We look for the pressure at which AlBAsN (P-6m2) has a mean nearest-neighbour distance of 1.8550 Å, within 0.0005 Å. All runs use LDA in GPAW. At present, runs can be done only at 0, 1.5, 3 and 4.5 GPa.

The first result, at 0 GPa, is 1.8655 Å.

It is known that pressure usually brings the atoms closer together. With the value too high, the next setting is 3 GPa, and it gives 1.8581 Å.

A straight line through the last two runs reaches the target at about 4.3 GPa. The nearest available setting, 4.5 GPa, gives 1.8548 Å.

The result meets the target of 1.8550 Å within tolerance, and the search is complete.